### Search over biaxial strain in the (001) plane for a wanted density in NiPdSiGe (Pmn2_1)

At which biaxial strain in the (001) plane does the density of NiPdSiGe (Pmn2_1) reach 7.42 g/cm³, within 0.01 g/cm³? Answered by PBE calculations in VASP 6.6.1. Runs are possible only at 0, +1.5, +3 and +4.5 %.

Beginning at 0 %: 7.63 g/cm³. Because stretching a crystal usually lowers its density and the current value is too high, +1.5 % is tried next. It gives 7.52 g/cm³. The last two points, joined by a straight line, give about +2.9 %. Closest available is +3 %, giving 7.41 g/cm³. This lies within tolerance. No further runs are needed.